For Zr2TiPb3O9 (Cm), the strain along [001] under uniaxial stress is sought at which the band gap comes to 2.839 eV (within 0.010 eV). The runs use PBE in VASP 6.6.1. Only the settings 0, +0.75, +1.5 and +2.25 % are available for runs.

The first run, at 0 %, gives 2.870 eV.

Since the first run sat at one end of the range and came out too high, only the settings on the opposite side are left. +1.5 % is next and gives 2.799 eV.

A linear estimate from the last two runs gives about +0.65 %. The next run uses the nearest setting, +0.75 %, and gives 2.868 eV.

Result: no setting qualifies. The neighbours +0.75 % and +1.5 % bracket 2.839 eV without reaching the tolerance. +0.75 % is nearer, with 2.868 eV. On a straight line between them, 2.839 eV is reached at about +1.07 %.

The table lists every run, in order of execution.

```
strain (%)  band gap (eV)
0                   2.870
1.5                 2.799
0.75                2.868
```